The maximum zone-centre phonon frequency without LO shift of 10 crystals that contain gallium is calculated one by one with SevenNet-l3i5 (SevenNet 0.13.0) until one reaches 608.90 cm⁻¹ within 20.00 cm⁻¹.

Volume per atom for each candidate, from earlier calculations:

\begin{tabular}{lrr}
\hline
candidate & structure & volume per atom (Å³) \\
\hline
Mg2GaInO5 & P6\_3/mmc & 12.158 \\
Ti3Ga & P6\_3/mmc & 16.320 \\
YGaN2 & P-4m2 & 15.030 \\
Ga2FeAu & P4/mmm & 14.378 \\
GaIn4As4P & R3m & 27.820 \\
ScGa3Cu4O8 & P-3m1 & 11.769 \\
TiNbGa2 & Pmmm & 16.111 \\
Sc2GaInO6 & P-3m1 & 12.631 \\
Al2Ga4P3N3 & P3m1 & 15.786 \\
Ga4SbAs3 & Amm2 & 25.186 \\
\hline
\end{tabular}

For crystals that contain gallium, earlier results give a trend: where the volume per atom is larger, the maximum zone-centre phonon frequency without LO shift is mostly lower. The choice of candidates follows this.

Began with Ga4SbAs3, which gives 214.95 cm⁻¹. To bring the result up, Ga2FeAu is calculated next, with a smaller volume per atom of 14.378 Å³. It gives 240.01 cm⁻¹. Below target, so smaller volume per atom next: ScGa3Cu4O8, volume per atom 11.769 Å³, gives 723.20 cm⁻¹. From the last two results, linearly, target at volume per atom ≈ 12.386 Å³. Mg2GaInO5 comes closest with 12.158 Å³ and gives 630.17 cm⁻¹. Above target, so larger volume per atom next: Sc2GaInO6, volume per atom 12.631 Å³, gives 599.39 cm⁻¹. This crystal fits. No further candidates checked.